Screening crystals of space group Imm2 for a target volume per atom

Task: among 8 crystals of space group Imm2, find one with a volume per atom of 10.38 Å³ ± 0.70 Å³. Each candidate is calculated separately with LDA in VASP 6.6.1. The mean atomic mass of each candidate, known beforehand, is listed below.

| candidate | mean atomic mass (u) |
|---|---|
| MgS | 28 |
| InAs | 95 |
| ScAl3N4 | 23 |
| MgSe | 52 |
| BeTe | 68 |
| BN | 12 |
| AlAs | 51 |
| GaSb | 96 |

Guide for the choice: in earlier results for crystals of space group Imm2, the volume per atom was mostly larger where the mean atomic mass was higher.

The calculation for BN, the first candidate, yields 5.77 Å³.

The result is below the target. We move to a higher mean atomic mass and take MgS (28 u), which gives 21.80 Å³.

A straight line through the last two results gives a target mean atomic mass of about 17 u. ScAl3N4, at 23 u, is the closest one left and yields 10.40 Å³.

That is the crystal sought. Search complete after three runs.